Effect of pressure on the band gap of Ta2O5 (Pmm2)

The pressure is varied until the calculated band gap of Ta2O5 (Pmm2) comes within 0.007 eV of 2.229 eV. All runs use PBE in CP2K. The structures used here had been relaxed previously with a separate method, LDA. Calculations can be carried out only at the following settings: 0, 5, 10 and 20 GPa.

Starting at 0 GPa, the calculation gives 2.182 eV. The value from the first run was too low, and that run already used an extreme setting. So the search can only go one way. 10 GPa comes next and gives 2.268 eV. Drawing a straight line through the two latest results gives about 5.5 GPa for the target. The run is made at 5 GPa, the nearest available setting, and yields 2.229 eV. This result lies within the tolerance, and the search ended.